Target: a minimum direct gap of 4.1 eV, within 0.1 eV. Candidates: 14 crystals with the zinc-blende structure. Method: GLLB-SC in GPAW, one candidate per run. Geometry relaxation had been carried out with r2SCAN and was not repeated here. The following table lists the candidates with their mean atomic masses, which are known beforehand.

| candidate | mean atomic mass (u) |
|---|---|
| ZnTe | 96.49 |
| ZrC | 51.62 |
| ZnS | 48.72 |
| BeTe | 68.31 |
| GaN | 41.87 |
| ZnSe | 72.18 |
| MgSe | 51.64 |
| BSb | 66.28 |
| SiSn | 73.40 |
| GaAs | 72.32 |
| BP | 20.89 |
| CuI | 95.22 |
| GeC | 42.32 |
| CuBr | 71.72 |

Earlier results show that minimum direct gaps of crystals with the zinc-blende structure mostly fall as their mean atomic masses rise. The choice of candidates follows this. Starting with ZnSe, the result is 2.3 eV. Since the value is below the target, GeC is chosen next for its lower mean atomic mass of 42.32 u. It yields 4.1 eV. This is the required crystal. The search is complete after two runs.